Search over biaxial strain in the (001) plane for a chosen band gap of Y2SiGeO7 (Cm)

This section searches for the biaxial strain in the (001) plane at which Y2SiGeO7 (Cm) has a band gap of 4.31 eV, within 0.01 eV. The runs use PBEsol in Quantum ESPRESSO. The data set covers -1, 0, +1 and +2 % and no intermediate settings.

The first run, at 0 %, gives 4.48 eV. The value is above the target. With only one run, the direction is not yet known, so +1 % is tried next and gives 4.40 eV. Drawing a straight line through the last two results puts the target near +2.1 %. The closest setting on offer, +2 %, gives 4.31 eV. Since this lies within the tolerance of the target, no further runs are needed.